## Search among crystals that contain barium for a given elastic constant C11

Among 11 crystals that contain barium, which one reaches an elastic constant C11 of 267 GPa within 10 GPa? PET-OMat-S calculations in UPET 0.3.1 test one candidate at a time. From earlier calculations, the candidates have the following values of mean nearest-neighbour distance:

| candidate | structure | mean nearest-neighbour distance (Å) |
|---|---|---|
| BaHfAl2O6 | P4/mmm | 2.010 |
| Ba2Zr2Hf3O12 | R-3 | 2.134 |
| Cs2Ba3Sr3 | R3m | 4.408 |
| BaSnO3 | cubic perovskite | 2.268 |
| BaSrTa2O6 | P4/mmm | 2.208 |
| BaSrZr2O6 | P4/mmm | 2.266 |
| BaPd2Bi2 | P4/mmm | 2.989 |
| Ba2CuTe3 | P-6 | 2.815 |
| BaFe2PbO6 | P4/mmm | 2.141 |
| BaHfMn2O6 | R3 | 2.093 |
| Ba3Te2Se | P-6m2 | 3.467 |

Earlier results for crystals that contain barium show that those with a larger mean nearest-neighbour distance mostly have a lower elastic constant C11. This guides the choice among the candidates. For the first candidate, BaFe2PbO6, the elastic constant C11 comes out as 185 GPa. The result is too low. A crystal with a smaller mean nearest-neighbour distance follows, BaHfAl2O6 at 2.010 Å, and gives 302 GPa. This is too high, so the next candidate has a larger mean nearest-neighbour distance: Ba2Zr2Hf3O12, at 2.134 Å. It gives 261 GPa. This is the crystal that was looked for, and the search stops here.